**Crystals that contain titanium: search for a crystal with the required band gap**

The objective was a band gap of 4.15 eV, within 0.10 eV, from one of 9 crystals that contain titanium. Candidates were calculated one after another in GPAW with GLLB-SC. Structural relaxation had been done separately, with PBE+D3(BJ).

For all candidates, the mean atomic mass was available beforehand, as listed below.

\begin{tabular}{lr}
\hline
candidate & mean atomic mass (u) \\
\hline
TiMoN2F4 (Amm2) & 30.98 \\
ZrTiSn2S8 (P2) & 52.75 \\
ZrTiCl8 (P2) & 42.27 \\
TiSn2SeS5 (P3m1) & 58.28 \\
HfTiS4 (P2/m) & 59.10 \\
Zr2TiSe3S3 (R3) & 62.60 \\
TiCl4 (P2/c) & 37.93 \\
Hf2TiSe3S3 (P3m1) & 81.99 \\
TiPtS4 (P2/m) & 61.86 \\
\hline
\end{tabular}

Previous results for crystals that contain titanium had shown that a higher mean atomic mass was mostly accompanied by a smaller band gap, and the next pick was based on this.

The first candidate was Hf2TiSe3S3, with a band gap of 0.54 eV.

With the result too low, the search moved to a lower mean atomic mass: ZrTiCl8 (42.27 u), which gave 4.11 eV.

The requirement was met, and no further crystals were examined.